This search looked for a crystal among 16 films with (110) faces with an ionisation energy of 5.4 eV, within 0.1 eV. The ionisation energy was computed one candidate at a time, with LDA in VASP 6.6.1. All crystals had first been relaxed with r2SCAN, and these structures were then used for the calculations. The table below lists the band gap of each candidate, taken from earlier calculations.

```
candidate          crystal structure              film  band gap (eV)
Cd2TeSe(110)                  Pmn2_1             8.0 Å            0.9
SiO2(110)                     rutile             8.9 Å            3.6
SnSiO4(110)                   C222_1            15.4 Å            2.6
CdGeAs2(110)                   I-42d             8.4 Å            0.6
Si3Sn(110)                      C2/m  11.6 Å, H-capped            1.1
SrF2(110)                   fluorite            16.3 Å            5.6
Cs3AlF6(110)                   Fm-3m            13.0 Å            5.0
TaAlO4(110)                   I4_1md             6.9 Å            3.3
ZnCu2GeSe2S2(110)             Pmn2_1            10.0 Å            0.9
ScAlN2(110)                   P4/mmm             6.4 Å            1.2
HfSnS4(110)                     Imma            10.3 Å            1.1
KCl(110)                   CsCl type             7.9 Å            4.1
BAs(110)                 zinc blende             8.4 Å            0.4
GaAs(110)                zinc blende             4.0 Å            1.5
MgZnO2(110)                   P4/mmm             8.5 Å            1.3
SiGe(110)                zinc blende  15.7 Å, H-capped            0.8
```

The choice was guided by earlier results for films with (110) faces, in which a larger band gap was mostly found together with a higher ionisation energy.

I started with ScAlN2(110), which gave 3.9 eV. Since the result was below the target, I moved to a larger band gap and took TaAlO4(110) (3.3 eV). This gave 8.2 eV. A straight line through the last two results put the target at a band gap of about 1.9 eV. Of the remaining candidates, GaAs(110) came closest, with 1.5 eV, and it gave 5.4 eV. This matched the target of 5.4 eV, and the search was stopped.